### Screening crystals of space group P1 for a chosen band gap

The aim is to find, among 10 crystals of space group P1, a crystal whose band gap is 2.7 eV to within 0.1 eV. Each candidate is calculated in turn with PBE using VASP. The geometries used here come from an earlier relaxation with r2SCAN. The mean atomic mass, known beforehand for all candidates, is given in the table below.

| candidate | mean atomic mass (u) |
|---|---|
| AlGaIn2S6 | 51.87 |
| Zn4SiGeSn2N8 | 44.48 |
| Si3GeSeN4O | 30.79 |
| Si2GeC | 35.20 |
| TaNbO5 | 50.55 |
| TaNbSe5 | 95.53 |
| SiGeSn2O8 | 38.84 |
| Zn4AsPH2O10 | 29.41 |
| La2B4BrClO8 | 35.28 |
| MgZnCd6Hg2Se10 | 97.75 |

Earlier results for crystals of space group P1 show that those with a higher mean atomic mass mostly have a smaller band gap, which helps guide the choice of the next candidate. First up is TaNbSe5, with a result of 0.1 eV. The value falls short, so the next choice is TaNbO5, whose mean atomic mass of 50.55 u is lower. Its result is 2.7 eV. That matches the target of 2.7 eV, and the search ends after two runs.